At what strain along [001] under uniaxial stress does the volume per atom of Al2SbP (P-4m2) reach 24.434 Å³, within 0.009 Å³? Calculations with PBEsol in GPAW answer this. For this search, the available settings are -0.75, 0, +0.75 and +1.5 %. Values in between cannot be calculated.

The search begins at 0 %, with a result of 24.491 Å³. Here the result is too high. It is known that stretching a crystal usually gives it more volume. Following this, we try −0.75 %. It yields 24.431 Å³. It meets the tolerance. In total the search took two runs.